Which of 11 films that contain aluminium has an ionisation energy of 8.27 eV, within 0.05 eV? To answer this, we calculated the ionisation energy of the candidates one at a time, with HSEsol in VASP 6.6.1. Before these calculations, the crystal structures had been relaxed with PBE. As a starting point, the band gap of each candidate, obtained in earlier calculations, is given in the table below.

| candidate | crystal structure | film | band gap (eV) |
|---|---|---|---|
| AlGa2Sb3(100) | Imm2 | 6.6 Å | 0.68 |
| Al2AsP(11-20) | P3m1 | 6.0 Å | 1.75 |
| Al5AsP4(11-20) | R3m | 7.9 Å | 1.99 |
| Al2O3(100) | C2/m | 11.6 Å | 5.99 |
| AlCuS2(110) | I-42d | 7.6 Å | 2.92 |
| Al2InP3(11-20) | P3m1 | 4.0 Å | 2.85 |
| ScAlN2(110) | P4/mmm | 8.7 Å | 2.49 |
| GaAlAs2(11-20) | R3m | 10.2 Å | 1.40 |
| AlGaSbAs(11-20) | P3m1 | 8.5 Å | 1.73 |
| Sc2AlInN4(11-20) | P3m1 | 3.5 Å | 2.78 |
| Al3As2P(11-20) | P3m1 | 4.0 Å | 2.76 |

For films that contain aluminium, previous results indicate that the ionisation energy tends to be higher where the band gap is larger, and the choice of the next candidate followed this trend. The first candidate was Al2AsP(11-20), whose ionisation energy came out as 6.06 eV. Since the value lay below the target, the next candidate was Al2O3(100), which has a larger band gap of 5.99 eV, and its calculation returned 8.29 eV. This is the crystal that was sought, so the search ended here after two runs.